Among 12 crystals of three elements, which one comes to a shear modulus of 63.40 GPa, within 3.00 GPa? To find out, SevenNet-0 calculations are run in SevenNet, one crystal at a time.

Earlier calculations give the following values of volume per atom for the candidates.

| candidate | structure | volume per atom (Å³) |
|---|---|---|
| ZnCo3C | Pm-3m | 10.46 |
| MgHgO2 | Pmn2_1 | 14.95 |
| KSbF6 | Fm-3m | 23.72 |
| Gd2AuSb4 | P-4m2 | 27.16 |
| DyScTe2 | R-3m | 27.35 |
| Al2RuMo5 | P-4m2 | 15.27 |
| LuAl3O6 | R3 | 9.74 |
| Zn4CdO5 | R3m | 13.26 |
| Nb2SiC | R-3m | 14.32 |
| YGaO3 | R3c | 11.73 |
| Ni2SiGe | P2_1 | 12.13 |
| AlCoNi | half-Heusler | 13.69 |

Earlier results for crystals of three elements show that those with a larger volume per atom mostly have a lower shear modulus. This guides the choice of the next candidate. For Zn4CdO5, the first candidate, the result is 30.54 GPa. Since the value lies below the target, we take LuAl3O6, whose volume per atom is smaller at 9.74 Å³. Its result is 97.62 GPa. The linear estimate from the last two results is a volume per atom of about 11.54 Å³. The closest remaining candidate is YGaO3 (11.73 Å³). It gives 61.77 GPa. That matches the target 63.40 GPa within the tolerance, and the search ends after three runs.